Search log for TiWSi2 (Pmm2): which biaxial strain in the (001) plane gives a volume per atom of 14.854 Å³, with a tolerance of 0.020 Å³? Each point is an r2SCAN calculation in GPAW. We can run at -1, 0, +1 and +2 %, with nothing in between.

Starting point 0 % yields 14.586 Å³. Because stretching a crystal usually gives it more volume, a value that is too low means stepping toward +2 %. Result: 14.860 Å³.

That is within tolerance, so the search stops here. By interpolation, the setting for exactly 14.854 Å³ is about +1.96 %.